## Which of the crystals of space group I-4 has the wanted minimum direct gap

The aim is to find, among 13 crystals of space group I-4, one with a minimum direct gap of 4.882 eV, within 0.200 eV. Candidates are calculated one by one with r2SCAN in VASP.

The table lists the mean nearest-neighbour distance of each candidate, taken from earlier calculations.

```
candidate   mean nearest-neighbour distance (Å)
NaLaZrHfO6                               2.1632
SiSnPb2P4                                2.4531
Mg2VGaP4                                 2.3470
YAlIn2N4                                 2.0202
SrCaNbGaO6                               2.0884
NaLaW2O8                                 1.9142
MgCu2GeSe4                               2.4271
Hf2NbAlO8                                1.8879
Na2HgI4                                  2.9074
Zn2InPN4                                 1.8161
Zr2SiGeO8                                1.7903
GaInAg2S4                                2.3792
InB4Sb4P                                 2.2020
```

In earlier results for crystals of space group I-4, mean nearest-neighbour distance and minimum direct gap mostly move in opposite directions. A candidate with a larger mean nearest-neighbour distance is therefore expected to have a smaller minimum direct gap.

For YAlIn2N4, the first candidate, the minimum direct gap comes out as 1.966 eV. Below the target. Zn2InPN4 has a smaller mean nearest-neighbour distance, 1.8161 Å, and gives 2.305 eV. The last result is too low. A smaller mean nearest-neighbour distance points to Zr2SiGeO8 (1.7903 Å), which gives 4.779 eV. That matches 4.882 eV within the tolerance. The search stops after three runs.